To find the pressure at which HfRuPb2O6 (P4/mmm) has a volume per atom of 12.935 Å³ (within 0.030 Å³), I ran a series of PBE calculations in the unnamed plane-wave code. Calculations can only be run at the following settings: 0, 3, 6 and 9 GPa.

At 0 GPa, the calculation gives 13.598 Å³.

Because pressure lowers the volume per atom, and the current value is too high, the appropriate next step is 6 GPa. The run there gives 13.122 Å³.

A straight line through the last two runs reaches the target at about 8.4 GPa. The nearest available setting is 9 GPa, which gave 12.922 Å³.

This agrees with 12.935 Å³ within the tolerance, so no further runs are needed.